For AgSbCl4 (C2/m), runs with PBE+D3(BJ) in VASP 6.6.1 search for the biaxial strain in the (100) plane that brings the band gap to 1.511 eV, within 0.006 eV. At settings other than 0, +1, +2 and +3 %, no runs can be done.

At 0 %, the first run gives 1.637 eV. With the first run at a limit of the range and its value too high, the remaining choices all lie on one side. The run at +2 % yields 1.549 eV. A straight line through the last two runs reaches the target at about +2.9 %. The nearest available setting, +3 %, gives 1.513 eV. The target of 1.511 eV is met within the tolerance, and the search is complete after three runs.

For reference, every run from the steps above is collected here, in order.

```
strain (%)  band gap (eV)
0                   1.637
2                   1.549
3                   1.513
```